We seek a crystal with a Young's modulus of 216.83 GPa, within 20.00 GPa, among 16 crystals that contain germanium. Each candidate is calculated in turn with PET-MAD-S 1.6+D3(BJ), using UPET 0.3.1.

The starting point is the mean nearest-neighbour distance of each candidate, taken from earlier calculations. The table lists them.

| candidate | structure | mean nearest-neighbour distance (Å) |
|---|---|---|
| Ru4Si3Ge | R3 | 2.3862 |
| Ru4Ge3Pb | R3 | 2.4797 |
| ZnGeN2 | R-3m | 2.0690 |
| Hf3Ge3N8 | C2 | 1.8817 |
| SiGe5N8 | F-43m | 1.8712 |
| Si2Ge2SnC | P3m1 | 2.1783 |
| Mg2Ge | antifluorite | 2.7391 |
| ZrZn4SiGeSnN8 | P1 | 1.8853 |
| MgGeN2 | R-3m | 2.0619 |
| GeBiTe3 | P-31m | 2.6721 |
| La6Ag2SiGeS14 | P3 | 2.4727 |
| HfSi2Ge3N8 | C2 | 1.7697 |
| Ti3Pt3SiGe2 | C222_1 | 2.5320 |
| GePbC2 | P-4m2 | 2.0786 |
| Si3GeO8 | P2/m | 1.7820 |
| BaScGeH | P-6m2 | 2.5343 |

In crystals that contain germanium, the Young's modulus and the mean nearest-neighbour distance have mostly varied in opposite directions in earlier results. The search relies on this tendency when choosing candidates.

The search starts with Si2Ge2SnC, which gives 137.04 GPa. The value falls short of the target, so the search moves to a smaller mean nearest-neighbour distance. The next candidate, MgGeN2, has 2.0619 Å. It yields 392.25 GPa. A linear estimate from the last two results places the target near a mean nearest-neighbour distance of 2.1419 Å. The closest remaining candidate is GePbC2, at 2.0786 Å. Its result is 209.84 GPa. It meets the target of 216.83 GPa within the tolerance. The search ends after three runs.